On the biaxial strain in the (0001) plane required for a given isotopically pure lattice thermal conductivity at 300 K of Al2BP3 (P3m1)

The aim is to find the biaxial strain in the (0001) plane at which the isotopically pure lattice thermal conductivity at 300 K of Al2BP3 (P3m1) equals 33.5 W/(m K), within a tolerance of 0.5 W/(m K). The calculations use PBEsol in Quantum ESPRESSO. The set of settings at which calculations were possible is limited to -2.4, -1.6, -0.8 and 0 %.

The first calculation, at 0 %, gives 29.7 W/(m K). A value that is too low at an extreme setting leaves only one direction open. Accordingly, −1.6 % was examined next, and it gave 36.9 W/(m K). A straight line through the preceding two runs meets the target at approximately −0.84 %. Since −0.8 % is the nearest setting available, the calculation is made there, giving 33.5 W/(m K). The result is therefore within the tolerance, and the search concludes.